Crystal selection by shear modulus among crystals that contain aluminium

The question is which of 15 crystals that contain aluminium has a shear modulus equal to 14.74 GPa to within 3.00 GPa. Candidates are calculated one after another with PET-OMat-S, using UPET 0.3.1.

Table: mean nearest-neighbour distance of each candidate, taken from earlier calculations.

```
candidate,mean nearest-neighbour distance (Å)
Al2GaTlSb4 (P-4m2),2.734
Al3GaIn4As8 (I-4m2),2.544
AlGa5As2P4 (Cm),2.398
Al3Ga3Sb5P (P3m1),2.613
Al2GaPtRu2 (Cmmm),2.589
Al2In3As4P (Cm),2.501
AlGaIn2Sb4 (P3m1),2.759
TiAlC2 (R-3m),2.154
Li5AlAgSn (R3m),2.756
Al6AuSn (P4/mmm),2.867
Ti4AlGeC2 (P-6m2),2.293
Mn6AlAuC2 (P4/mmm),2.087
AlGaBiP (Pmm2),2.523
TiAl2Pd3 (P-3m1),2.684
Al4AuPt (Cccm),2.648
```

For crystals that contain aluminium, earlier results indicate that mean nearest-neighbour distance and shear modulus mostly move in opposite directions: a larger mean nearest-neighbour distance goes with a lower shear modulus. This relation is used to select candidates. The search begins with Al2In3As4P, which gives 31.36 GPa. Above target. Selecting a larger mean nearest-neighbour distance: Al3Ga3Sb5P, mean nearest-neighbour distance 2.613 Å, result 28.00 GPa. Since the value exceeds the target, the search moves to a larger mean nearest-neighbour distance. Al2GaTlSb4, at 2.734 Å, gives 22.65 GPa. The value is too high. AlGaIn2Sb4, with its larger mean nearest-neighbour distance of 2.759 Å, is calculated next and yields 20.74 GPa. To lower the result, Al6AuSn is chosen, whose mean nearest-neighbour distance is larger (2.867 Å). Its value is 14.42 GPa. Al6AuSn meets the target with 14.42 GPa. The search required five runs.